Problem: at which strain along [0001] under uniaxial stress does the density of LuSc3Al2Ga2O12 (R3) reach 5.36 g/cm³, to within 0.01 g/cm³? We answer this with PBE calculations in the unnamed code. Keep in mind that calculations are available only at -1.2, 0, +1.2 and +2.4 %, so the answer has to be one of these settings.

Starting at 0 %, we find 5.41 g/cm³.

So far the result is too high. Recall that stretching a crystal usually lowers its density. Following that, we try +1.2 % next and obtain 5.36 g/cm³.

The target is met within the tolerance, and the search is complete.